A crystal with a chosen surface energy among films with (11-20) faces

Among 13 films with (11-20) faces, we search for a surface energy of 1.882 J/m², with a tolerance of 0.100 J/m². The surface energy is calculated for one candidate after another, with PET-OMAD-S in UPET 0.3.1. Below is the mean nearest-neighbour distance of each candidate. These numbers are from earlier calculations.

| candidate | crystal structure | film | mean nearest-neighbour distance (Å) |
|---|---|---|---|
| Ti4C3N(11-20) | R-3m | 4.5 Å | 2.08 |
| ZrTiN2(11-20) | R-3m | 9.3 Å | 2.08 |
| HfSiC2(11-20) | R3m | 5.0 Å | 1.92 |
| GaAlAs2(11-20) | R3m | 10.0 Å | 2.44 |
| ZnCuSe2(11-20) | R3m | 7.8 Å | 2.33 |
| CdHgTeS(11-20) | P3m1 | 4.4 Å | 2.53 |
| Ga3AlAs4(11-20) | P3m1 | 4.0 Å | 2.41 |
| HfTi2(11-20) | P-6m2 | 11.6 Å | 2.73 |
| ZnSnTeSe(11-20) | R3m | 6.1 Å | 2.60 |
| ScGaN2(11-20) | P3m1 | 6.7 Å | 1.93 |
| MoB2(11-20) | P6/mmm | 4.5 Å | 1.92 |
| LaHg2(11-20) | P6/mmm | 12.5 Å | 3.05 |
| BiSb(11-20) | R3m | 11.1 Å | 2.94 |

For films with (11-20) faces, earlier results show that the mean nearest-neighbour distance and the surface energy mostly move in opposite ways. So a larger mean nearest-neighbour distance points to a lower surface energy. I chose candidates with this in mind.

First we calculate LaHg2(11-20). It gives 0.828 J/m². The result is below the target. The next candidate should have a smaller mean nearest-neighbour distance. We choose HfTi2(11-20), at 2.73 Å. It gives 1.830 J/m². It meets the target within the tolerance. The search needed two runs to find this crystal.